At which biaxial strain in the (001) plane does NaH (rock salt) have a minimum direct gap of 5.30 eV, within 0.01 eV? To be answered by r2SCAN calculations in GPAW. Runs are available only at -1, 0, +1 and +2 %.

At 0 %: 5.26 eV.

Low by more than the tolerance. Second point at −1 %: 5.30 eV.

That meets the tolerance. No further runs needed.